Search over thickness of a film with (110) faces for CdSe (zinc blende). Target band gap: 2.645 eV ± 0.020 eV. Method PBE0@PBE, program GPAW. These calculations start from structures relaxed with PBEsol. Runs are possible only at 6.5, 8.6, 10.8 and 12.9 Å.

The starting run, at 6.5 Å, yields 3.028 eV. Too high on the first run, which already used an extreme setting. The search can only continue on the opposite side. 8.6 Å gives 2.897 eV. The last step helped but fell short. Going on to 10.8 Å gives 2.750 eV. Continuing past the last setting, 12.9 Å gives 2.649 eV. This is within tolerance of the target, so the search ends.